We search for the strain along [0001] under uniaxial stress that brings the mean nearest-neighbour distance of W3Mo5N8 (P3m1) to 2.151 Å within 0.001 Å, using PBEsol in Quantum ESPRESSO. Runs are available at 0, +0.8, +1.6 and +2.4 % and at no other setting.

The search begins at 0 %, which gives 2.143 Å. With the value too low, the study turns to the side that the physics favours, because stretching a crystal usually moves its atoms apart. It runs +1.6 % and obtains 2.151 Å. The value is close enough to the target, so the search concludes after two runs.